**Screening single layers for a target electron affinity**

The electron affinity of 11 single layers is to be calculated with LDA in GPAW, one candidate at a time, until one meets 3.436 eV within 0.050 eV. All structures had previously been relaxed with HSE06+D3, a different method from the one used for the properties. The band gap of each candidate is known from earlier calculations and is listed in the following table.

| candidate | band gap (eV) |
|---|---|
| InS | 1.57 |
| Ga2SnI6 | 2.19 |
| SiBiTe3 | 1.34 |
| Al2Se5 | 1.45 |
| Sb2Te2Se | 0.59 |
| As2Te2S | 0.83 |
| CaCl2O4 | 3.22 |
| InSiTe3 | 0.78 |
| PdPt3S8 | 1.24 |
| SbSe2 | 1.02 |
| AsSe2 | 1.75 |

For single layers, earlier results indicate that the electron affinity is mostly smaller where the band gap is larger, and the search made use of this.

1. For the first candidate, CaCl2O4, the calculation gives 1.418 eV.
2. The result is below the target, so AsSe2, with a smaller band gap of 1.75 eV, is calculated next and gives 3.454 eV.

This is the crystal that was sought, and the search ends here.